The target is a density of states near the Fermi level of 0.94 states/eV per atom, within 0.06 states/eV per atom. There are 12 crystals of two elements to choose from. Each is calculated in turn with rev-vdW-DF2 in CP2K. These calculations start from structures relaxed with a different method, PBE.

The table below gives the mean atomic mass of each candidate, which is already known.

| candidate | structure | mean atomic mass (u) |
|---|---|---|
| LaY | R3m | 113.91 |
| Ga3Ge2 | R-3m | 70.89 |
| Ru3Mo | P-6m2 | 99.79 |
| Pd2Pt | I4/mmm | 135.97 |
| HfMo | Cmmm | 137.22 |
| ZrN | NiAs type | 52.62 |
| TiW2 | Cmmm | 138.52 |
| PdPt | I4_1/amd | 150.75 |
| VSi2 | P6_222 | 35.70 |
| PtW | Pmma | 189.46 |
| Ta2Se | P4/nmm | 146.96 |
| CuO | P4_2/mmc | 39.77 |

Among crystals of two elements, a higher mean atomic mass mostly goes with a higher density of states near the Fermi level. This follows from earlier results and guides the search. We start with VSi2, which gives 0.56 states/eV per atom. Too low. A crystal with a higher mean atomic mass is next. Ga3Ge2 has 70.89 u and gives 0.43 states/eV per atom. The result for Ga3Ge2 moved away from the target, against the rule of thumb. So the mean atomic mass is not all that counts. The search goes on. Since the value is too low, we move to a higher mean atomic mass. The candidate is LaY (113.91 u), which gives 1.46 states/eV per atom. A straight line through the last two results puts the target at a mean atomic mass of about 92.19 u. Of the candidates left, Ru3Mo comes nearest, with 99.79 u. It gives 0.96 states/eV per atom. The value fits the target within the tolerance. The search ends after four runs.